**Which of the crystals with the rock-salt structure has the wanted minimum direct gap**

13 crystals with the rock-salt structure. Looking for a minimum direct gap of 4.07 eV (within 0.10 eV). One calculation per candidate, LDA in FLEUR MaX-R8.1. Geometry came from an earlier relaxation with PBEsol, not with the method used here. Each candidate's mean atomic mass is already available. Here it is.

<table>
<tr><th>candidate</th><th>mean atomic mass (u)</th></tr>
<tr><td>AgCl</td><td>72</td></tr>
<tr><td>CuCl</td><td>49</td></tr>
<tr><td>SrO</td><td>52</td></tr>
<tr><td>CsI</td><td>130</td></tr>
<tr><td>KBr</td><td>60</td></tr>
<tr><td>LiF</td><td>13</td></tr>
<tr><td>NaF</td><td>21</td></tr>
<tr><td>NaI</td><td>75</td></tr>
<tr><td>NaCl</td><td>29</td></tr>
<tr><td>NaBr</td><td>51</td></tr>
<tr><td>CaTe</td><td>84</td></tr>
<tr><td>SrSe</td><td>83</td></tr>
<tr><td>SrTe</td><td>108</td></tr>
</table>

Among crystals with the rock-salt structure, earlier results link a higher mean atomic mass to a smaller minimum direct gap in most cases. The choice follows this.

CsI first. Result: 3.67 eV. Under target, so lower mean atomic mass next. Candidate SrTe, mean atomic mass 108 u. Result: 2.29 eV. Result for SrTe went the wrong way. Mean atomic mass alone does not decide it. Continuing. Under target, so lower mean atomic mass next. Candidate AgCl, mean atomic mass 72 u. Result: 2.97 eV. Linear estimate for mean atomic mass: 14 u. LiF is closest among those left, with 13 u. Value 8.98 eV. From the last two results, a straight line points to a mean atomic mass of about 61 u. Ran KBr (60 u): 4.12 eV. This is the crystal we were looking for. The search ends.